**Minimum direct gap across crystals that contain selenium**

Which of 11 crystals that contain selenium gives a minimum direct gap of 2.502 eV? We accept results within 0.040 eV. Calculations use PBE in CP2K 2026.2, one candidate at a time. Before these calculations, all structures had been relaxed with PBEsol.

For all candidates, the mean atomic mass is known in advance:

| candidate | structure | mean atomic mass (u) |
|---|---|---|
| Cs3Bi7Se12 | Cm | 127.7 |
| PdPtSe2S2 | P2_1/c | 87.3 |
| LiIn2CuSe4 | I-4 | 77.0 |
| Zr3HfSe8 | Amm2 | 90.3 |
| Ba2Bi2Se3O2 | C2/m | 106.8 |
| Al2Se3 | R-3c | 58.2 |
| Pb5Se3S2 | I4/mmm | 133.7 |
| Zn8Cd2TeSeS8 | Pm | 60.5 |
| LiGaSeS | I2_12_12_1 | 46.9 |
| YAgSeO | R3m | 72.9 |
| CaGeSe3 | R3c | 69.9 |

In earlier results for crystals that contain selenium, candidates whose mean atomic mass is higher mostly have a minimum direct gap that is smaller. We rely on this when choosing.

Candidate 1 is LiIn2CuSe4. It gives 0.464 eV.

Since the value is too low, we look for a lower mean atomic mass. LiGaSeS has 46.9 u. It gives 2.496 eV.

This crystal meets the target of 2.502 eV within the tolerance. We stop here, after two runs.